### Search among crystals of three elements for a given maximum zone-centre phonon frequency without LO shift

Among 17 crystals of three elements, the workflow seeks one with a maximum zone-centre phonon frequency without LO shift within 20.0 cm⁻¹ of 127.5 cm⁻¹, calculating the maximum zone-centre phonon frequency without LO shift with PET-OMat-S in UPET for one candidate at a time.

The following volumes per atom come from earlier calculations on the candidates.

```
candidate  structure  volume per atom (Å³)
CrAuTe2        P-3m1                  23.7
Mg4As2Se       P-6m2                  27.9
Sc2HfN3        P-3m1                  11.6
Ta3NbN4         Imm2                  10.8
CdHg5Te6          Pm                  37.0
Ti3TaC4        P-43m                  13.5
Co7PdSi4        Pmm2                  11.3
TiNb3N4        P-6m2                  10.8
AlCoNi            Cm                  11.6
CuAgIr          P3m1                  14.6
Hf3As2S3       P-62m                  20.7
TaW2O8          Amm2                  12.2
HgSnSe2         R-3m                  26.0
AlIn3Ni2        Cmmm                  18.9
Fe5Ni3Pt2       R-3m                  12.7
Ta3Nb2C5        Immm                  11.3
GeSnPb          Imm2                  34.5
```

In earlier results on crystals of three elements, volumes per atom and maximum zone-centre phonon frequencies without LO shift mostly move in opposite directions, a larger volume per atom going with a lower maximum zone-centre phonon frequency without LO shift. The search relies on this.

The search starts with Sc2HfN3, whose maximum zone-centre phonon frequency without LO shift comes out as 545.7 cm⁻¹.

Too high. A candidate with a larger volume per atom is next, Mg4As2Se (27.9 Å³), which gives 421.2 cm⁻¹.

This is too high, so the next candidate has a larger volume per atom: CdHg5Te6, with 37.0 Å³. It gives 134.7 cm⁻¹.

This crystal is the one sought, and the search ends.